The band gap of 12 crystals that contain bismuth is calculated one candidate at a time, with PBE+D4 in VASP 6.6.1, until one reaches 1.65 eV within 0.07 eV. The structures used here were relaxed with PBE+D3(BJ) in advance.

Each candidate is listed with its known mean atomic mass:

| candidate | structure | mean atomic mass (u) |
|---|---|---|
| AuBiBr4 | Cmmm | 121 |
| BiSbS2I2 | Pmn2_1 | 108 |
| BiBr3 | C2/m | 112 |
| BiSbTe2S | R3m | 124 |
| Bi8Te9 | R-3m | 166 |
| Bi4Te3Se3 | P2/m | 146 |
| AuBiF4 | Cmmm | 80 |
| Bi2Sb2Te2Se3S | Pm | 119 |
| BiTeI | P2_1/c | 154 |
| LaBiI2O2 | P4mm | 106 |
| Bi3SbTe6 | Cm | 151 |
| Bi3Se4 | R-3m | 135 |

The choice is guided by earlier results for crystals that contain bismuth: a higher mean atomic mass usually comes with a smaller band gap. First candidate: Bi4Te3Se3. Its band gap comes out as 0.16 eV. The value lies below the target, so LaBiI2O2 is chosen for its lower mean atomic mass, 106 u. It yields 1.64 eV. The result is within the tolerance. This crystal is the one sought, found after two runs.